The strain along [100] under uniaxial stress is to be found at which AlIn3N4 (Pm) has a mean nearest-neighbour distance of 2.0237 Å, within 0.0006 Å. Calculations are done with PBEsol in VASP 6.6.1. Runs are restricted to the settings -2, -1, 0, +1 and +2 %.

The first run is made at -2 %. Result: 2.0150 Å. The value so far is too low. Since stretching a crystal usually moves its atoms apart, -1 % was run next. It gave 2.0175 Å. Not far enough yet. Continuing in the same direction, the run at +1 % gives 2.0240 Å. With this, the target of 2.0237 Å is matched within the tolerance. The search ends here. Interpolation between runs puts exactly 2.0237 Å at about +0.91 %.